Finding the biaxial strain in the (100) plane at which AlGaO3 (Cm) attains a target density

Calculations with VASP 6.6.1 at the PBEsol level were used to find the biaxial strain in the (100) plane for which the density of AlGaO3 (Cm) lies within 0.01 g/cm³ of 4.83 g/cm³. Only a fixed set of settings could be run, namely -2.4, -1.6, -0.8 and 0 %.

I began at 0 %, which gave 4.80 g/cm³.
It is known that stretching a crystal usually lowers its density. Because the current value was too low, this pointed to −0.8 % as the next setting, and the run there gave 4.84 g/cm³.
This meets the target: at −0.8 %, the value is 4.84 g/cm³. The search took two runs.
An interpolation between the runs places the exact value of 4.83 g/cm³ at about −0.600 %.